## Search for the share of Pd replaced by Ir that gives Pd (fcc) a target bulk modulus

At which share of Pd replaced by Ir does Pd (fcc) have a bulk modulus of 394 GPa? A deviation of up to 9 GPa is accepted. The search uses PBEsol calculations run in VASP 6.6.1. Only the settings 0, 25, 50, 75 and 100 % are available for runs.

The first run is made at 50 %. It gives 294 GPa.

This value is too low. One run does not show which way to go. A second run is therefore made at 75 %. It gives 339 GPa.

Moving on in the same direction, the next run is at 100 %. The result is 391 GPa.

The condition is fulfilled. No further runs are needed.

Below, the runs are listed in the order in which they were carried out.

```
share replaced (%)  bulk modulus (GPa)
50                                 294
75                                 339
100                                391
```